Selecting from films that contain gallium by ionisation energy

The search covers 12 films that contain gallium and seeks an ionisation energy of 5.86 eV, within 0.07 eV, using PBEsol in Quantum ESPRESSO for one candidate after another.

Earlier calculations provide the mean nearest-neighbour distance of every candidate. The table shows these values.

```
candidate        crystal structure                    film  mean nearest-neighbour distance (Å)
LaGaO3(100)                   Pnma                  11.0 Å                               2.0341
Al3GaO6(0001)                    –  9 Å, Ga at the surface                               1.8215
GaIn4AsP4(010)                  Cm                   4.1 Å                               2.4274
Al3GaInAs5(100)               Imm2                   8.1 Å                               2.4596
GaIn4P5(100)                  Imm2                   6.1 Å                               2.4573
Ga2O3(100)                    C2/m                   6.0 Å                               1.8680
Sc2GaN3(001)                I4/mmm                  19.7 Å                               2.1292
Al5GaN6(10-10)                P31m                   9.4 Å                               1.8496
Al2GaN3(010)                  Imm2                  14.1 Å                               1.8740
GaInBi2(11-20)                P3m1                   4.6 Å                               2.7455
GaInAsN(11-20)                P3m1                   3.7 Å                               2.0303
AlGa3As3P(010)                  Cm                   9.9 Å                               2.3916
```

In earlier results for films that contain gallium, the ionisation energy is mostly lower when the mean nearest-neighbour distance is larger. The candidates are chosen with this in mind.

Starting with AlGa3As3P(010), the search obtains 5.11 eV. The result falls short of the target. The search moves to a smaller mean nearest-neighbour distance and takes Sc2GaN3(001) (2.1292 Å), which gives 3.53 eV. Contrary to the rule of thumb, the value for Sc2GaN3(001) lies further from the target, so other factors besides the mean nearest-neighbour distance play a part. Since the value lies below the target, the search picks Al3GaO6(0001), whose mean nearest-neighbour distance of 1.8215 Å is smaller. It gives 6.37 eV. The last two results, joined by a straight line, point to a mean nearest-neighbour distance of about 1.8768 Å. Al2GaN3(010) (1.8740 Å) lies nearest and gives 5.65 eV. The value is too low, so Al5GaN6(10-10), with a smaller mean nearest-neighbour distance of 1.8496 Å, comes next and gives 5.90 eV. The crystal therefore fits the target, which ends the search.